## Target volume per atom for InCuTe2 (R3m): search over biaxial strain in the (0001) plane

The aim is to find the biaxial strain in the (0001) plane at which InCuTe2 (R3m) has a volume per atom of 28.70 Å³, to within 0.06 Å³. Calculations use PBEsol in GPAW. We can run the calculation at -1.6, -0.8, 0, +0.8 and +1.6 %, but not at any other setting.

At 0 %, the first result is 29.33 Å³. The value so far is too high. Since stretching a crystal usually gives it more volume, the next run moves to -0.8 %. It gives 29.01 Å³. A straight line through the last two runs reaches the target at about -1.58 %. The nearest available setting is -1.6 %, which gives 28.70 Å³. The result is close enough to 28.70 Å³, and no further runs are needed.